### Finding the pressure that gives GaCo (CsCl type) a chosen Fermi velocity

We want to know at which pressure the Fermi velocity of GaCo (CsCl type) reaches 2.69 ×10⁵ m/s, within 0.01 ×10⁵ m/s. We answer this with PBEsol calculations in FLEUR MaX-R8.1. The structures were not relaxed with the method used for these calculations. They come from an earlier relaxation with r2SCAN. Runs are available at 0, 5, 10, 15 and 20 GPa and at no other settings.

Starting at 0 GPa, we get a result of 2.64 ×10⁵ m/s. With the starting setting at the edge of what is available and its result below the target, the search can only proceed in one direction. It moves to 10 GPa, where the calculation returns 2.75 ×10⁵ m/s. A straight line through the last two runs reaches the target at about 4.5 GPa. The nearest available setting is 5 GPa, which gives 2.69 ×10⁵ m/s. This is within the tolerance, so the search is complete.